To find a shear modulus of 29.8 GPa within 0.7 GPa among 14 crystals of space group I-4m2 that contain selenium, the candidates are calculated one by one with PET-MAD-S 1.6 in UPET.

Earlier calculations give the formation energy of each candidate, listed in the following table.

| candidate | formation energy (eV/atom) |
|---|---|
| Hg3SeS2 | -0.2331 |
| LiIn2BiSe2 | -0.6603 |
| Sc2SnSe4 | -1.4002 |
| Mg2Zn2HgSe5 | -0.9767 |
| Cd5TeSe4 | -0.7190 |
| Cd3SeS2 | -0.8027 |
| Mg2Zn3SeS4 | -1.2265 |
| MgCd4Te3Se2 | -0.7808 |
| Cd4HgSe5 | -0.6624 |
| MgHg4Te3Se2 | -0.4563 |
| MgZn4Te3Se2 | -0.8099 |
| Mg3Be2Se4S | -1.2279 |
| Zn3Te2Se | -0.6698 |
| Zn5Se4S | -0.8977 |

For crystals of space group I-4m2 that contain selenium, earlier results indicate that the formation energy and the shear modulus mostly move in opposite directions: a higher formation energy tends to accompany a smaller value of shear modulus. The choice of candidates follows this.

The calculation for MgHg4Te3Se2, taken first, yields 13.1 GPa. This result is too low, so the next candidate has a lower formation energy: Mg2Zn3SeS4, with -1.2265 eV/atom. It gives 26.6 GPa. To raise the value, the next candidate is Sc2SnSe4, with a lower formation energy of -1.4002 eV/atom. Its result is 29.9 GPa. This crystal fulfils the condition, which concludes the search.